### Setting the lattice parameter b of HfMoO5 (Pmn2_1) by varying the pressure

The lattice parameter b of HfMoO5 (Pmn2_1) depends on the pressure. Runs with PBEsol in VASP are used to find where it comes to 3.92 Å, within 0.01 Å. Runs can only be done at 0, 2, 4 and 6 GPa. Nothing in between is available.

We start at 2 GPa and obtain 3.90 Å. So far the result is too low. It is known that pressure usually shortens the lattice parameters. This points to 0 GPa as the next setting, and it gives 3.92 Å. The target of 3.92 Å is met within the tolerance, and the search finishes after two runs.